# Searching crystals that contain lanthanum for a given Young's modulus

Exercise: which of 13 crystals that contain lanthanum has a Young's modulus of 37.93 GPa, within 6.00 GPa? The Young's modulus is calculated with PBEsol in GPAW 26.7.0, one candidate at a time. From earlier calculations, the candidates have the following values of formation energy.

```
candidate            formation energy (eV/atom)
LaIn3 (Cu3Au type)                       -0.533
LaN (rock salt)                          -1.366
LaHg (CsCl type)                         -0.543
LaPt2 (cubic Laves)                      -1.055
LaAg (CsCl type)                         -0.225
LaYO3 (P3m1)                             -3.517
LaAs (rock salt)                         -1.535
LaLuO3 (P6_3/mmc)                        -3.502
La2MnGa6 (Fm-3m)                         -0.580
LaTlHg2 (Heusler)                        -0.479
LaPd3 (Cu3Au type)                       -0.774
LaYCl6 (P-6)                             -2.438
KLaSn2O6 (P4/mmm)                        -2.217
```

Earlier results for crystals that contain lanthanum show that a higher formation energy mostly goes with a lower Young's modulus. This guides the choice.

The first candidate is LaYCl6, with a Young's modulus of 53.22 GPa.

To bring the value down, we choose a higher formation energy. KLaSn2O6 has -2.217 eV/atom and gives 225.10 GPa.

KLaSn2O6 goes the wrong way, contrary to the rule of thumb. So formation energy is not the whole story. We go on. To bring the value down, we choose a higher formation energy. LaTlHg2 has -0.479 eV/atom and gives 39.51 GPa.

LaTlHg2 gives 39.51 GPa, close enough to 37.93 GPa. Three runs were needed.